At what pressure does the mean nearest-neighbour distance of SrBi2O6 (P-31m) reach 2.1556 Å, to within 0.0030 Å? We answer this with calculations using r2SCAN in the unnamed code. We are restricted to the settings 0, 3, 6, 9 and 12 GPa, since runs are possible at these and at no others.

At 0 GPa the calculation gives 2.1626 Å.

Our value is too high at this stage. Since pressure usually brings the atoms closer together, the next setting to try is 3 GPa, and it gives 2.1482 Å. No available setting meets the tolerance. The target, 2.1556 Å, falls between the results at the neighbouring settings 0 GPa and 3 GPa, and the nearer of them is 0 GPa, giving 2.1626 Å. Interpolating linearly between the two, we would reach the target at roughly 1.5 GPa.